Adjusting thickness of a film with (110) faces to reach a target electron affinity in SrC2 (I4/mmm)

Goal: find the thickness of a film with (110) faces at which the electron affinity of SrC2 (I4/mmm) equals 2.89 eV to within 0.01 eV. Method: PBE calculations in GPAW 26.7.0. Only the following settings can be used in a run: 5.8, 8.7, 11.6 and 14.6 Å.

Run 1 is at 5.8 Å and gives 2.64 eV. The result of the first run, made at the edge of the range of settings, was below the target. This leaves settings on one side only. Of these, 11.6 Å is run next, with the result 2.89 eV. This is within the tolerance, so the search ends.